Ba2SnO4 (I4/mmm): finding the biaxial strain in the (001) plane that gives a wanted volume per atom

The question is which biaxial strain in the (001) plane gives Ba2SnO4 (I4/mmm) a volume per atom of 16.258 Å³, within 0.030 Å³. It was answered by calculations with CHGNet 0.3.0+D3(BJ) in the chgnet package. Bear in mind that we can only look at -3.6, -2.4, -1.2 and 0 %, since those are the settings for which runs can be done here.

A first calculation at 0 % yields 16.689 Å³. The value so far is too high. Since stretching a crystal usually gives it more volume, the next setting to try is −2.4 %, which gives 16.241 Å³.

That meets the target within the tolerance, which ends the search after two runs. To hit 16.258 Å³ exactly, interpolation between the runs suggests a setting of about −2.31 %.